PBEsol calculations in GPAW are used to find the pressure at which the lattice parameter c of GeTe (R3m) equals 9.974 Å to within 0.020 Å. Runs are available at 0, 1.5, 3 and 6 GPa and at no other settings.

We begin at 0 GPa and obtain 10.444 Å. The value obtained so far is too high. Since pressure usually shortens the lattice parameters, the next run uses 3 GPa, which gives 10.163 Å. Drawing a straight line through the last two points puts the target near 5.0 GPa. We run the closest available setting, 6 GPa, and obtain 9.975 Å. With this result inside the tolerance, we stop after three runs.

For reference, the runs are listed below in the order in which they were made.

| pressure (GPa) | c (Å) |
|---|---|
| 0 | 10.444 |
| 3 | 10.163 |
| 6 | 9.975 |